Which of 11 indium-doped crystals that contain selenium has a change in volume per atom of 0.608 %, within 0.080 %? The change in volume per atom is calculated with PBE in GPAW 26.7.0, one candidate at a time.

From earlier calculations, the distance to the site's neighbours of every candidate is already known.

| candidate | crystal structure | defect | mean distance to neighbours (Å) |
|---|---|---|---|
| Cd2HgSeS2 | P3m1 | In-doped, cell of 24 atoms | 2.6152 |
| SnPb5Se6 | P2/m | In-doped, cell of 24 atoms | 3.0258 |
| SnSe | rock salt | In-doped, cell of 32 atoms | 3.0310 |
| Hg4Te3Se | P-43m | In-doped, cell of 32 atoms | 2.8252 |
| ZnCdSeS | P3m1 | In-doped, cell of 32 atoms | 2.6161 |
| ZnCd3Te2Se2 | P3m1 | In-doped, cell of 32 atoms | 2.8522 |
| Zn2TeSe | R3m | In-doped, cell of 28 atoms | 2.7752 |
| GeSn2Te2Se | P3m1 | In-doped, cell of 24 atoms | 3.2019 |
| Ge2SnTeSe2 | P3m1 | In-doped, cell of 24 atoms | 2.9327 |
| GeSnSe4 | I-4 | In-doped, +1.5% biaxial strain in the (001) plane, cell of 30 atoms | 2.6327 |
| CdPb2SeS2 | P3m1 | In-doped, cell of 24 atoms | 2.8727 |

The choice rests on earlier results for indium-doped crystals that contain selenium, in which a larger distance to the site's neighbours mostly comes with a smaller change in volume per atom.

1. The first calculation, for In-doped ZnCd3Te2Se2, gives 0.893 %.
2. Since the value is too high, In-doped CdPb2SeS2 follows, with its larger distance to the site's neighbours of 2.8727 Å. The result is 0.641 %.

This crystal is the one that was looked for, so the search ends here.